Among 12 crystals of space group Cm that contain arsenic, the one with an estimated Vickers hardness of 4.78 GPa, within 0.10 GPa, was sought. The estimated Vickers hardness was calculated for one candidate at a time at the PET-OMat-S level with UPET. Below, the bulk modulus known from earlier calculations is tabulated for each of the candidates.

```
candidate      bulk modulus (GPa)
AlGa2SbAs2                   55.6
Al3Ga3As4P2                  67.8
Al3GaSbAs2P                  62.4
Ga5Sb4As                     46.1
Al3Ga3Sb4As2                 50.5
Al6AsP5                      80.1
AlGa5As2P4                   71.0
AlGa3SbAs2P                  59.3
Al3GaIn2SbAs5                55.5
Al3InSb3As                   49.0
Al3GaIn2Sb5As                45.4
Al2Ga4As3P3                  69.2
```

Among crystals of space group Cm that contain arsenic, a higher bulk modulus has been found in earlier results to go mostly with a higher estimated Vickers hardness, and the selection was guided accordingly.

For Al3Ga3As4P2, the first candidate, the estimated Vickers hardness was calculated as 6.31 GPa. The value being above the target, the next candidate was Al3GaIn2SbAs5, which has a lower bulk modulus (55.5 GPa). It gave 4.79 GPa. This crystal is therefore the one that was sought, and the search was ended.